Screening films that contain indium for a target ionisation energy

We ask which of 10 films that contain indium has an ionisation energy of 5.82 eV, within 0.04 eV, and calculate the ionisation energy one candidate at a time with LDA in SIESTA.

Earlier calculations give the band gap of each candidate, as the table lists.

| candidate | crystal structure | film | band gap (eV) |
|---|---|---|---|
| Sc5InN6(100) | C2/m | 6.8 Å | 0.672 |
| AlInSbN(11-20) | R3m | 3.8 Å | 1.613 |
| GaInTeS(100) | Pmn2_1 | 8.2 Å | 0.493 |
| ScInCdO4(11-20) | R3m | 6.8 Å | 1.662 |
| GaInBiSb(11-20) | R3m | 9.1 Å | 0.473 |
| InAlN2(110) | I-42d | 6.6 Å | 1.128 |
| In3As2N(11-20) | P3m1 | 4.0 Å | 1.560 |
| In2SbAs(110) | – | 9 Å, As at the surface | 0.655 |
| InAs(11-20) | wurtzite | 10.7 Å | 0.882 |
| AlGaInAs3(100) | – | 8 Å, As at the surface | 1.011 |

The choice follows a trend in earlier results for films that contain indium: a larger band gap usually comes with a higher ionisation energy. The first candidate is Sc5InN6(100), and its ionisation energy comes out as 3.76 eV. The result falls short of the target. We therefore pick ScInCdO4(11-20), whose band gap is larger at 1.662 eV, and obtain 5.81 eV. It is the crystal the search is after, so no further candidate is checked.